### Crystals that contain zinc screened by bulk modulus

Calculations with MACE-MPA-0 in MACE were made for one candidate after another, to find among 8 crystals that contain zinc one with a bulk modulus of 61.39 GPa within 2.00 GPa. The formation energy of each candidate was known from earlier calculations and is listed in the table below.

| candidate | structure | formation energy (eV/atom) |
|---|---|---|
| ZnBe3Se2S2 | P3m1 | -0.8494 |
| ZnSnPb2Te4 | P2/m | -0.3120 |
| Mg5ZnSe6 | P4/mmm | -1.1080 |
| Zn4CdSeS4 | R3m | -0.7414 |
| Zn4CdO5 | R3m | -1.4556 |
| Zn2Al5 | C2/m | 0.0204 |
| ZnIn4CuO8 | F-43m | -1.5023 |
| CaZnCu4 | P-6m2 | -0.1537 |

In earlier results for crystals that contain zinc, those with a higher formation energy had mostly shown a lower bulk modulus. The candidates were selected on this basis. The first candidate was ZnBe3Se2S2, with a bulk modulus of 80.22 GPa. A result that high called for a higher formation energy. The next candidate, ZnSnPb2Te4, with a formation energy of -0.3120 eV/atom, gave 39.96 GPa. From the last two results, a straight line gave a formation energy of roughly -0.5981 eV/atom for the target. Zn4CdSeS4, with -0.7414 eV/atom, was nearest among those left and gave 61.02 GPa. This crystal met the tolerance, and the search stopped after three runs.